Adjusting share of Si replaced by Sn to reach a target formation energy in HfSi3O8 (C2)

At which share of Si replaced by Sn does the formation energy of HfSi3O8 (C2) reach -2.12 eV/atom, within 0.06 eV/atom? Calculations with PBE in VASP answer the question. Calculations are available only at 0, 33.3, 66.7 and 100 %.

The calculation at 0 %, the first in the series, gives -2.93 eV/atom. At the first setting, which lies at the edge of the range, the value was too low. The search continues on the only side left, with 33.3 %, and the result is -2.54 eV/atom. A straight line through the last two runs reaches the target at about 69 %. The nearest available setting is 66.7 %, which gives -2.16 eV/atom. Since the value is now within the tolerance, no further runs are needed. The search took three runs in all.